## Which of the crystals of space group P3m1 has the desired minimum optical phonon frequency

Which of 12 crystals of space group P3m1 has a minimum optical phonon frequency of 43.51 cm⁻¹, within 2.00 cm⁻¹? To answer this, PBEsol calculations are run in SIESTA 5.4.2 on one candidate after another.

Earlier calculations provide the bulk modulus of each candidate, and the table below summarises them.

| candidate | bulk modulus (GPa) |
|---|---|
| In2SbP | 51 |
| AlCuAg | 128 |
| MgSnPbS3 | 65 |
| SiGeSn2 | 52 |
| MgZn2CdO4 | 134 |
| AlGa2SbP2 | 70 |
| Si2Ge3Sn3 | 59 |
| Hg2SeS | 57 |
| AlGaPN | 113 |
| ZnHg2S3 | 74 |
| Al3SbAs2 | 64 |
| ZnCoSeO | 86 |

For crystals of space group P3m1, it is known from earlier results that the bulk modulus and the minimum optical phonon frequency mostly rise together: those with a higher bulk modulus tend to have a higher minimum optical phonon frequency. This served as a guide in choosing. As a starting point, Si2Ge3Sn3 is calculated, giving a minimum optical phonon frequency of 35.84 cm⁻¹. With the result too low, AlGa2SbP2 is chosen next for its higher bulk modulus of 70 GPa. It gives 51.96 cm⁻¹. The last two results define a straight line that reaches the target at a bulk modulus of about 64 GPa. Of the candidates not yet calculated, Al3SbAs2 (64 GPa) is closest, and its result is 51.87 cm⁻¹. After three runs, the search stops here. The bulk modulus of the wanted crystal should lie between 59 GPa and 64 GPa, as follows from the results gathered so far and from the rule used to guide the search. No untried candidate has a bulk modulus in this range, and the nearest value found was 35.84 cm⁻¹ for Si2Ge3Sn3.